This report tracks a search: we vary the biaxial strain in the (110) plane for KLiSe (P4/nmm) until its volume per atom reaches 24.09 Å³ within 0.04 Å³, calculating with PBEsol in GPAW. We restrict the search to -0.75, 0, +0.75 and +1.5 %, since the setup allows runs at these settings only.

The first result is 23.80 Å³, at 0 %. The current value is too low, and stretching a crystal usually gives it more volume. The next run therefore uses +1.5 % and returns 24.35 Å³. A straight line through the last two runs reaches the target at about +0.79 %. The nearest available setting is +0.75 %, and it gives 24.07 Å³. That meets the tolerance, and the search for 24.09 Å³ ends here.